Searching among crystals of two elements for a target density of states near the Fermi level

Which of 11 crystals of two elements has a density of states near the Fermi level of 1.390 states/eV per atom, within 0.050 states/eV per atom? The density of states near the Fermi level is calculated for one candidate at a time with TPSS in Quantum ESPRESSO. Relaxation of the crystal structures had been carried out earlier, with r2SCAN.

The table below lists the known mean atomic mass of every candidate.

| candidate | structure | mean atomic mass (u) |
|---|---|---|
| WP | zinc blende | 107.41 |
| TiAl | P4/mmm | 37.42 |
| MnCo | WC type | 56.94 |
| ZrAg | CsCl type | 99.55 |
| CdO | rock salt | 64.20 |
| WN | WC type | 98.92 |
| WP | rock salt | 107.41 |
| BP | rock salt | 20.89 |
| LaB6 | Pm-3m | 29.11 |
| SiC | NiAs type | 20.05 |
| NbMo | R-3m | 94.43 |

Earlier results for crystals of two elements show that those with a higher mean atomic mass mostly have a higher density of states near the Fermi level. This tendency guides the choice among the candidates. For MnCo, the first candidate, the density of states near the Fermi level comes out as 1.305 states/eV per atom. Since the result is too low, the next candidate should have a higher mean atomic mass. We choose NbMo, with 94.43 u, and obtain 0.904 states/eV per atom. With NbMo, the value moves away from the target rather than toward it, showing that the mean atomic mass is not the only factor. The search goes on. With the result below the target, we continue with WP (zinc blende), whose mean atomic mass is higher at 107.41 u. It gives 1.379 states/eV per atom. This crystal is therefore the one that was sought, and the search ends after three runs.